Using UPET with PET-OMat-S, the density is calculated for one of 12 crystals that contain rhodium after another, until one comes within 0.100 g/cm³ of 9.677 g/cm³.

To guide the choice, the mean atomic mass is known for all candidates:

| candidate | structure | mean atomic mass (u) |
|---|---|---|
| Cu7Rh | P-6m2 | 68.47 |
| AlRh2Ir | P4/mmm | 106.26 |
| Mn4RhIr3Si4 | Pm | 84.31 |
| Co6Ni5Rh | P3m1 | 62.50 |
| RhB | NiAs type | 56.86 |
| CuRh2 | I4/mcm | 89.79 |
| RhRu3 | Cu3Au type | 101.53 |
| YRh2ReSi2 | Cmmm | 89.52 |
| Al5RhWMo | P4/mmm | 64.70 |
| Co7Rh | Fmmm | 64.43 |
| AuRhSn2 | P-3m1 | 134.32 |
| InFe2Rh3 | P-3m1 | 89.21 |

For crystals that contain rhodium, earlier results point to a simple pattern: the mean atomic mass and the density tend to rise together. A higher mean atomic mass mostly means a higher density, and the choice follows from that.

1. The first crystal calculated is InFe2Rh3. Its density is 10.041 g/cm³.
2. That is too high, so the next candidate has a lower mean atomic mass: Mn4RhIr3Si4, with 84.31 u. It gives 10.030 g/cm³.
3. Too high. Moving to a lower mean atomic mass, the next choice is Cu7Rh (68.47 u), which yields 8.483 g/cm³.

Here the search comes to an end. Going by the rule that guided it and the results in hand, the crystal being sought would have a mean atomic mass between 68.47 u and 84.31 u. None of the candidates still untried falls there. For reference, the closest result was 10.030 g/cm³, obtained for Mn4RhIr3Si4.